At what biaxial strain in the (0001) plane does the density of In2CS (P3m1) come to 5.329 g/cm³, within 0.010 g/cm³? To find out, we ran r2SCAN+D3(BJ) calculations in the unnamed plane-wave code at several settings. Runs are only possible at the following settings: -1, 0, +1 and +2 %.

The first run, at 0 %, gives 5.496 g/cm³. Our current value is too high. Physics points the way here: stretching a crystal usually lowers its density. Following that, we moved to +1 % and obtained 5.415 g/cm³. Drawing a straight line through the last two results puts the target near +2.1 %, so we run at +2 %, the closest setting available, and get 5.334 g/cm³. With that, the result sits within the tolerance of the target, and the search closes after three runs.